**Which biaxial strain in the (001) plane brings RbBr (rock salt) to the set band gap**

For RbBr (rock salt), the biaxial strain in the (001) plane is varied until the band gap is 4.324 eV within 0.007 eV. Each run is a PBE calculation in Elk. Before these runs, all structures were relaxed using PBEsol. The settings open to us are limited to -1, 0, +1 and +2 %.

A first calculation at +2 % yields 4.270 eV. The first run used an extreme setting and gave a value that is too low, so only settings on one side remain. Next is +1 %, which gives 4.322 eV. This is within the tolerance, so the search ends.